Searching films that contain tungsten for a crystal with a given surface energy

One candidate at a time, PBEsol calculations in VASP give the surface energy of 12 films that contain tungsten, until one reaches 3.485 J/m² within 0.070 J/m².

The table below collects the mean nearest-neighbour distance of all candidates, as obtained in earlier calculations.

<table>
<tr><th>candidate</th><th>crystal structure</th><th>film</th><th>mean nearest-neighbour distance (Å)</th></tr>
<tr><td>YWN3(001)</td><td>C2/c</td><td>11.6 Å</td><td>1.92</td></tr>
<tr><td>Ta2WMo2(010)</td><td>Fmmm</td><td>4.6 Å</td><td>2.61</td></tr>
<tr><td>TiTa2W2C5(110)</td><td>I4/mmm</td><td>8.8 Å</td><td>2.09</td></tr>
<tr><td>ZrVWC2(11-20)</td><td>R3m</td><td>6.2 Å</td><td>2.03</td></tr>
<tr><td>W3Si4Ge2(001)</td><td>C2/m</td><td>13.5 Å</td><td>2.56</td></tr>
<tr><td>Ta2W(100)</td><td>Fmmm</td><td>9.7 Å</td><td>2.66</td></tr>
<tr><td>TiW2(100)</td><td>Fmmm</td><td>7.8 Å</td><td>2.59</td></tr>
<tr><td>WMoN2(11-20)</td><td>P-6m2</td><td>8.5 Å</td><td>2.11</td></tr>
<tr><td>W2Mo(001)</td><td>Fmmm</td><td>20.0 Å</td><td>2.69</td></tr>
<tr><td>RhWS2O2(010)</td><td>Cmmm</td><td>8.0 Å</td><td>2.10</td></tr>
<tr><td>NbWMo(11-20)</td><td>P3m1</td><td>11.2 Å</td><td>2.68</td></tr>
<tr><td>TaAgW3(010)</td><td>Cm</td><td>4.6 Å</td><td>2.63</td></tr>
</table>

Among films that contain tungsten, a larger mean nearest-neighbour distance mostly goes with a higher surface energy, according to earlier results. This guides the choice of candidates. For ZrVWC2(11-20), the first candidate, the result is 3.130 J/m². With the value too low, WMoN2(11-20) follows, with a larger mean nearest-neighbour distance of 2.11 Å. It yields 2.148 J/m². For WMoN2(11-20), the result moved the wrong way. The mean nearest-neighbour distance is therefore not the only factor, and the search continues. Since the value is below the target, a crystal with a larger mean nearest-neighbour distance is chosen next. This is TiW2(100), at 2.59 Å, and it gives 3.345 J/m². A straight line through the last two results puts the target at a mean nearest-neighbour distance of about 2.65 Å. Of the remaining candidates, Ta2W(100) comes nearest, at 2.66 Å, and gives 3.424 J/m². That is within the tolerance, which ends the search with this crystal.